At which biaxial strain in the (0001) plane does the Fermi velocity of MgZn (WC type) reach 11.193 ×10⁵ m/s, to within 0.020 ×10⁵ m/s? Calculations with LDA in VASP are used to find out. Runs are possible at -0.75, 0, +0.75 and +1.5 % and at no other settings.

The first run, at 0 %, gives 11.028 ×10⁵ m/s. The result falls short of the target, but it does not tell us which way to go. A second run at +0.75 % gives 11.153 ×10⁵ m/s.

The last step helped but did not reach the target. The next run, further along at +1.5 %, gives 11.255 ×10⁵ m/s. No available setting meets the tolerance. The neighbouring settings +0.75 % and +1.5 % give results on either side of 11.193 ×10⁵ m/s, and the closest is +0.75 %, at 11.153 ×10⁵ m/s. Interpolating linearly between them, the target would be reached at roughly +1.04 %.